Searching films that contain hydrogen for a chosen electron affinity

Our task is to find a crystal. It should have an electron affinity of 1.2 eV, within 0.1 eV. The candidates are 10 films that contain hydrogen, and we calculate them one by one with LAK in VASP 6.6.1. All structures had been relaxed in advance. That relaxation used PBEsol, a different method. Earlier calculations give the band gap of each candidate. The table below lists these values.

| candidate | crystal structure | film | band gap (eV) |
|---|---|---|---|
| BaCaH2Cl2(100) | – | 9 Å, Ca at the surface | 4.49 |
| KH(110) | rock salt | 4.0 Å | 3.03 |
| LiH(110) | rock salt | 18.3 Å | 3.81 |
| CsHClF(010) | Ima2 | 3.4 Å | 5.75 |
| BaHCl(100) | – | 9 Å, Ba at the surface | 4.15 |
| Ge4H(0001) | – | 13 Å, H-capped, H at the surface | 0.85 |
| Ca2HN(11-20) | P-3m1 | 10.4 Å | 0.85 |
| BaSrH2Cl2(100) | – | 9 Å, Sr at the surface | 4.55 |
| BaPbH2Cl2(100) | – | 9 Å, Pb at the surface | 2.64 |
| YHSe(11-20) | P-6m2 | 9.5 Å | 2.13 |

Earlier work on films that contain hydrogen gives us a hint. If the band gap is larger, the electron affinity is mostly smaller. We follow this hint when choosing.

1. Let us begin with YHSe(11-20). Its electron affinity is 3.0 eV.
2. The target is lower than this. We move to a crystal with a larger band gap. That is BaSrH2Cl2(100), at 4.55 eV. The result is 1.4 eV.
3. This result is too high. So we pick a crystal with a larger band gap. We choose CsHClF(010), whose band gap is 5.75 eV. It gives 1.2 eV.

Here we have found the crystal we were looking for. No more candidates need checking.